Question: which strain along [100] under uniaxial stress gives BiSbTe2Se (Cm) a density of 6.876 g/cm³, within 0.005 g/cm³? It is answered by runs with r2SCAN+D3(BJ) in VASP. Only the following settings are available: -2.4, -1.6, -0.8 and 0 %.

At −1.6 %, the first run gives 6.945 g/cm³. The value so far is too high. Since stretching a crystal usually lowers its density, the next setting is −0.8 %, which gives 6.912 g/cm³. Next comes 0 %, the available setting nearest to +0.07 %, where a straight line through the last two runs reaches the target. It gives 6.879 g/cm³. Here the result meets the target of 6.876 g/cm³ within the tolerance, and the search is finished.